## HfAl (Cmcm): lattice parameter a against pressure

Runs with r2SCAN in VASP are used to find the pressure at which HfAl (Cmcm) reaches a lattice parameter a of 3.0860 Å. A deviation of up to 0.0070 Å is accepted. The settings available for runs are 0, 5, 10, 15 and 20 GPa, and no others.

A run at 5 GPa comes first. It gives 3.1930 Å. The current value is too high. The next setting follows from physics, because pressure usually shortens the lattice parameters. We choose 15 GPa. It yields 3.1195 Å. A straight line through the last two runs reaches the target at about 19.6 GPa. The nearest available setting is 20 GPa. It gives 3.0893 Å. This is close enough to the target of 3.0860 Å. The search is complete.